## Finding the biaxial strain in the plane normal to [001] at which CsPbCl3 (cubic perovskite) reaches a set pressure

This search concerns CsPbCl3 (cubic perovskite): which biaxial strain in the plane normal to [001] gives a pressure of -0.24 GPa, within 0.04 GPa? Each run is a PBEsol calculation in the unnamed code. The settings available for the runs are +0.6, +1.2, +1.8, +2.4 and +3 %, and no others.

The first run, at +3 %, gives -1.07 GPa. So far the result is too low. We know that stretching a crystal lowers the pressure in it, so the next run uses +1.8 %. It gives -0.69 GPa. Following a straight line through the two latest results, the target should lie near +0.38 %. The run at +0.6 %, the nearest setting, gives -0.25 GPa. This is within the tolerance, so the search ends here.